### Reaching a target Fermi velocity for NiB (Cmcm) by adjusting the strain along [001] under uniaxial stress

Our task concerns NiB (Cmcm). We look for the strain along [001] under uniaxial stress at which its Fermi velocity is 4.838 ×10⁵ m/s, within 0.007 ×10⁵ m/s. The calculations use PBEsol and run in the unnamed plane-wave code. Only the following settings can be chosen for a run: -1.5, -0.75, 0, +0.75 and +1.5 %.

We begin at 0 %. The first run gives 4.810 ×10⁵ m/s. The result is below the target. We do not yet know the direction to move. We try +1.5 % and get 4.877 ×10⁵ m/s. Draw a straight line through the last two runs. It reaches the target at about +0.63 %. The nearest available setting is +0.75 %, which gives 4.842 ×10⁵ m/s. This value lies within the tolerance. The search ends after three runs.